Which biaxial strain in the (001) plane gives TiRh (P4/mmm) a density of states near the Fermi level of 1.21 states/eV per atom, within 0.01 states/eV per atom? We answer this with r2SCAN calculations in VASP 6.6.1. Here the calculation accepts only a few settings, namely -2, -1, 0, +1 and +2 %.

We start with 0 % and obtain 1.16 states/eV per atom. The value lies below the target. A single run gives no direction, so we add a second run at −1 %, which gives 1.12 states/eV per atom. The last two runs, joined by a straight line, put the target at about +1.3 %. We take +1 % as the nearest setting and find 1.21 states/eV per atom. This is within the tolerance, so the search stops here.

For reference, the table sets out all the runs so far, from first to last.

```json
[
  {"strain (%)": 0, "DOS within 0.2 eV of the Fermi level (states/eV per atom)": 1.16},
  {"strain (%)": -1, "DOS within 0.2 eV of the Fermi level (states/eV per atom)": 1.12},
  {"strain (%)": 1, "DOS within 0.2 eV of the Fermi level (states/eV per atom)": 1.21}
]
```